Target: a refractive index of 3.12, within 0.04. Candidates: 10 crystals that contain gallium. Each is calculated in turn with PBEsol in VASP.

Known band gap, taken from earlier calculations, per candidate:

| candidate | structure | band gap (eV) |
|---|---|---|
| GaSe | Pnnm | 1.14 |
| AlGa2B3N6 | Cm | 2.88 |
| ScGa2BiO6 | R3 | 2.97 |
| ScGaN2 | R3m | 2.16 |
| ScGa2In3N6 | C2/m | 1.08 |
| Sc3Zn2GaO8 | R-3m | 2.91 |
| Mg2Al3GaO8 | R-3m | 4.41 |
| Zn2GaAgS4 | I-42m | 1.46 |
| AlGa4AsP4 | Imm2 | 1.36 |
| GaBAsN | Cm | 0.96 |

For crystals that contain gallium, earlier results indicate that the refractive index is mostly lower where the band gap is larger. The search uses this to decide which candidate to try. The first candidate is Mg2Al3GaO8. Its refractive index is 1.80. That is too low. So the next candidate has a smaller band gap: Zn2GaAgS4, with 1.46 eV. It gives 2.60. This is too low. The next candidate is GaBAsN, whose band gap is smaller, at 0.96 eV. It gives 3.22. By a straight line through the two latest results, the target lies near a band gap of 1.04 eV. ScGa2In3N6 is closest among the rest, at 1.08 eV, and gives 3.12. This crystal meets the target. Done.